The aim here is to find the strain along [11-20] under uniaxial stress at which the electron mean free path at 300 K of ZrB2 (P6/mmm) comes to 49.03 nm, within 0.10 nm. Each step is a PBEsol calculation run in the unnamed plane-wave code. Calculations are available only at -0.8, 0, +0.8 and +1.6 %, so the answer has to be one of these settings.

We begin at 0 % and obtain 50.83 nm. The value is above the target. With only one point we cannot tell the direction, so we try +1.6 % as well, which gives 49.01 nm. The result is therefore acceptable and no further runs are needed.